The objective was a minimum direct gap of 2.8 eV, within 0.1 eV, from one of 15 crystals that contain hafnium. Candidates were calculated one after another in CP2K with optB88-vdW.

Known values of the mean atomic mass for the candidates are tabulated below.

```
candidate                  mean atomic mass (u)
SrHfO3 (cubic perovskite)                    63
HfO2 (rutile)                                70
HfS2 (Pa-3)                                  81
Hf2BrN2Cl (Pmm2)                             83
ZrHfSn2O8 (Pmmm)                             53
Hf2CN4 (P-3m1)                               61
Hf2TiSiO8 (I-4m2)                            47
HfSeS (P2_1/m)                               97
ZrHfS4 (P2/m)                                66
Sr2HfO4 (I4/mmm)                             60
HfGeN2 (R-3m)                                70
Hf3N4 (Fd-3m)                                84
Hf5Se8S2 (P-3m1)                            106
HfSnS4 (P-3m1)                               71
HfNF (Pmn2_1)                                70
```

Earlier results for crystals that contain hafnium showed that those with a higher mean atomic mass mostly had a smaller minimum direct gap. This trend was used to choose the next candidate.

1. The search started with Hf2TiSiO8, which gave 3.6 eV.
2. Too high. The next candidate, Hf2CN4, had a higher mean atomic mass (61 u) and gave 2.8 eV.

This crystal matched the requirement, and the search ended after two runs.